Which of the 10 films with (010) faces that contain germanium reaches a work function of 2.9 eV, within 0.1 eV? To answer this, PBEsol calculations in GPAW are run for one candidate at a time. From earlier calculations, the mean nearest-neighbour distances of the candidates are as follows.

```
candidate        crystal structure    film  mean nearest-neighbour distance (Å)
WSiGe(010)                    Cmmm  12.0 Å                               2.5848
VMo2Si5Ge(010)                  Cm   4.5 Å                               2.4918
Ca2GeSn(010)                  Amm2   9.3 Å                               2.8743
CoPtSiGe(010)               Pmc2_1  18.1 Å                               2.3106
W2MoSi4Ge2(010)               C2/m   9.1 Å                               2.5427
Nb2GeS(010)                   Imm2   5.2 Å                               2.5016
NiGe(010)                     Pnma   6.9 Å                               2.3180
Co2Ge(010)                    Pnma   3.8 Å                               2.4205
TiSiGe(010)                   Fdd2   4.3 Å                               2.4871
Sr2Ge(010)                    Pnma   7.7 Å                               3.0439
```

The choice draws on earlier results for films with (010) faces that contain germanium: those with a larger mean nearest-neighbour distance mostly show a smaller work function.

1. The search opens with VMo2Si5Ge(010), which gives 4.6 eV.
2. With the result too high, Sr2Ge(010) is chosen for its larger mean nearest-neighbour distance of 3.0439 Å. It yields 2.9 eV.

This meets the target: Sr2Ge(010) gives 2.9 eV, after two runs in all.